## Adjusting the biaxial strain in its plane to obtain a chosen maximum zone-centre phonon frequency without LO shift for C (single layer)

To find the biaxial strain in its plane at which C (single layer) has a maximum zone-centre phonon frequency without LO shift of 1495.8 cm⁻¹, within 9.0 cm⁻¹, a series of PBE calculations was run in SIESTA 5.4.2. Only the settings 0, +0.8, +1.6 and +3.2 % were available for the runs.

We start at 0 %, where the calculation yields 1581.3 cm⁻¹. The opening run sat at one end of the available settings, and the value it produced was too high. The remaining candidates all lie on one side, so +1.6 % comes next. Its result is 1492.2 cm⁻¹. That value is close enough to the target of 1495.8 cm⁻¹, and no further runs are needed.